The aim is to find the pressure at which the density of RbPbI2Br (P4/mmm) reaches 4.85 g/cm³, within 0.03 g/cm³. Calculations with SCAN in VASP 6.6.1 are used to answer this. Calculations are available only at 0, 1, 2 and 3 GPa, so the question can be answered only for these settings.

For the first run, at 3 GPa, the value obtained is 5.00 g/cm³.

As the result is too high and pressure raises the density, the search moves to 2 GPa. That run gives 4.84 g/cm³.

Since the target of 4.85 g/cm³ is met within the tolerance, the search stops here.

Between the runs, interpolation gives about 2.06 GPa as the setting for exactly 4.85 g/cm³.